Searching films that contain cadmium for a given ionisation energy

One at a time, 12 films that contain cadmium are calculated with HSE06@PBE in GPAW 26.7.0 until one has an ionisation energy of 6.705 eV, within 0.090 eV. The structures had been relaxed beforehand with PBEsol.

The table lists the band gap for each candidate, taken from earlier calculations.

| candidate | crystal structure | film | band gap (eV) |
|---|---|---|---|
| CdGeP2(110) | I-42d | 10.1 Å | 1.56 |
| MgZn2CdS4(11-20) | P3m1 | 9.8 Å | 3.36 |
| Cd2SeS(010) | Pmc2_1 | 21.9 Å | 1.79 |
| CdTe(10-10) | P3_121 | 9.1 Å | 1.28 |
| Zn2CdHgS4(11-20) | P3m1 | 9.8 Å | 2.56 |
| Zn2CdSeS2(100) | Imm2 | 5.9 Å | 2.92 |
| Na2CdCl4(010) | Pbam | 5.9 Å | 5.34 |
| CdBiS2Cl(001) | Pnma | 12.5 Å | 1.89 |
| ZnBe2CdTe3Se(010) | Cm | 10.3 Å | 2.72 |
| CdSnO3(001) | C2/m | 7.0 Å | 2.61 |
| Cd2TeSe(11-20) | R3m | 11.1 Å | 1.88 |
| MgCdSnO4(010) | – | 10 Å, Mg at the surface | 2.71 |

In earlier results for films that contain cadmium, the ionisation energy was mostly higher where the band gap was larger. This rule, limited to films that contain cadmium, informs the selection.

CdBiS2Cl(001) is calculated first and gives 5.697 eV. Below the target, so the search moves to a larger band gap. Zn2CdSeS2(100), with 2.92 eV, gives 6.456 eV. On a linear estimate the target needs a band gap of about 3.26 eV. Among the remaining candidates, MgZn2CdS4(11-20) is closest at 3.36 eV. Its result is 6.721 eV. Having found the crystal that meets the target, the search stops after three runs.